## Searching point defects in crystals that contain aluminium for one with the wanted substitution energy

The question was which of 11 point defects in crystals that contain aluminium has a substitution energy of 2.186 eV, to within 0.080 eV. I calculated the substitution energy for one candidate at a time with PBEsol in the unnamed code.

From earlier calculations, the change in volume per atom of each candidate is as follows:

```
candidate  crystal structure                      defect  change in volume (%)
TaNb3Al12               P2/m  Ni-doped, cell of 32 atoms                -0.588
AlInIr6               P4/mmm  Co-doped, cell of 32 atoms                -0.673
Al3Pt2                 P-3m1  Pb-doped, cell of 45 atoms                 1.583
Al2Ru                 I4/mmm  Ge-doped, cell of 48 atoms                 0.082
AlRu               CsCl type  Cd-doped, cell of 32 atoms                 1.408
GaAlAs2                 P3m1  Cd-doped, cell of 48 atoms                 0.728
Al                    I4/mmm  In-doped, cell of 36 atoms                 1.653
Al2O3                   C2/m  Ge-doped, cell of 60 atoms                 1.057
AlB2                  P6/mmm  Ge-doped, cell of 24 atoms                 2.668
Ti3Al               P6_3/mmc   W-doped, cell of 24 atoms                -0.541
AlNi               CsCl type  Mg-doped, cell of 32 atoms                 2.499
```

Within point defects in crystals that contain aluminium, earlier results point to a higher substitution energy for those with a larger change in volume per atom in most cases, so I used that as a guide.

Ge-doped Al2Ru was calculated first and gave a substitution energy of 0.691 eV. The value falls short, which calls for a larger change in volume per atom. Cd-doped AlRu, with 1.408 %, gave 0.928 eV. Being below the target, this pointed towards a larger change in volume per atom, so I took Mg-doped AlNi next, with a change in volume per atom of 2.499 %, and got 2.148 eV. So this is the crystal in question, and the search ended after three runs.